### Finding the biaxial strain in the (001) plane at which Sc2GaInS6 (Cm) has a desired band gap

To establish the biaxial strain in the (001) plane at which the band gap of Sc2GaInS6 (Cm) equaled 1.287 eV to within 0.020 eV, a series of PBEsol calculations was run in GPAW. Only the settings -2, -1, 0, +1 and +2 % were available for the calculations.

At 0 %, the initial run resulted in 1.405 eV. With the value above the target and only one run available, the direction was unknown. A second run at -1 % gave 1.341 eV. A linear estimate based on the last two runs gave about -1.8 %, and the next calculation was made at the nearest setting, -2 %. It gave 1.257 eV. Although the target of 1.287 eV lay between the results for the neighbouring settings -2 % and -1 %, neither was within the tolerance, and the search therefore found no suitable setting. The best result was 1.257 eV, for -2 %. Interpolating linearly between the two gave an estimate of about -1.6 %.